To find the pressure that brings the maximum zone-centre phonon frequency without LO shift of BaHfAl2O6 (P4/mmm) to 927.9 cm⁻¹ (within 7.0 cm⁻¹), I ran a series of PBEsol calculations with the unnamed code. The settings available are 0, 5, 10 and 20 GPa. No other values can be run.

Starting at 0 GPa, the run gives 866.4 cm⁻¹. The first run already used the setting at the end of the range, and the value came out too low. That leaves only the settings on one side to try, so the next run was 5 GPa. It gave 886.5 cm⁻¹.

Drawing a straight line through the last two points puts the target near 15.3 GPa. The closest setting I can use is 20 GPa, and it gives 943.3 cm⁻¹. Between 5 GPa and 20 GPa the value crosses the target, so 10 GPa is next. It comes out at 906.0 cm⁻¹. This is a case where the available settings are simply too coarse. The results for the neighbours 10 GPa and 20 GPa bracket 927.9 cm⁻¹, but neither is within tolerance. The nearest is 20 GPa, at 943.3 cm⁻¹. A straight-line interpolation between the two suggests about 15.9 GPa.